# Which pressure brings K2CuAs (Cmcm) to the target lattice parameter c?

Here we search for the pressure at which the lattice parameter c of K2CuAs (Cmcm) equals 5.63 Å to within 0.02 Å, using PBE in VASP. The settings we can compute are limited to 0, 1.5, 3 and 4.5 GPa.

The starting point is 0 GPa, with a result of 5.96 Å. With the value too high at this point, the physics helps: pressure usually shortens the lattice parameters. Following that, the next setting is 3 GPa, which gave 5.67 Å. The direction was right, the distance too short. A run further along at 4.5 GPa gives 5.57 Å. No available setting meets the target. The neighbouring settings 3 GPa and 4.5 GPa bracket 5.63 Å, yet both miss the tolerance. Of the two, 3 GPa comes closest at 5.67 Å, and linear interpolation puts the target at about 3.6 GPa.